**Screening of crystals that contain silicon for a given effective hole mass**

This report covers a search among 14 crystals that contain silicon for an effective hole mass of 0.95 mₑ within 0.09 mₑ. Each candidate is calculated separately with PBEsol in SIESTA. All structures were first relaxed with PBE and then used as input.

The candidates and their band gaps, as obtained in earlier calculations, are listed here.

\begin{tabular}{lr}
\hline
candidate & band gap (eV) \\
\hline
Si7GeC8 (P3m1) & 1.84 \\
ZrSiC2 (P3m1) & 0.39 \\
ZrSi7C8 (P3m1) & 0.76 \\
Si5SnC6 (P3m1) & 0.76 \\
Si3N4 (P6\_3/m) & 3.96 \\
TaInSi2O8 (I-4m2) & 3.38 \\
SiGeSn2O8 (Immm) & 0.83 \\
SiGe (Cm) & 0.54 \\
SiGeC14 (Imm2) & 1.52 \\
Si13Ge (R3m) & 0.46 \\
Ga2SiO5 (Pnma) & 2.95 \\
Mg3ZnSi4N8 (R-3m) & 2.63 \\
Hf2Si4SnPbO16 (Imm2) & 1.09 \\
Zr2Pt2SiGe (R3m) & 1.25 \\
\hline
\end{tabular}

Guiding rule, from earlier results for crystals that contain silicon: the band gap and the effective hole mass mostly rise together, so a larger band gap points to a larger effective hole mass.

1. Starting with SiGeC14, the calculated effective hole mass is 0.54 mₑ.
2. The result is too low. Si7GeC8, with a larger band gap (1.84 eV), follows and gives 0.62 mₑ.
3. Fitting a straight line to the last two results gives a band gap near 3.16 eV. Ga2SiO5, with 2.95 eV, is closest among those left and returns 3.07 mₑ.
4. Too high. Moving to a smaller band gap, Mg3ZnSi4N8 (2.63 eV) is calculated and yields 0.91 mₑ.

This crystal meets the target, and no further candidates need to be checked.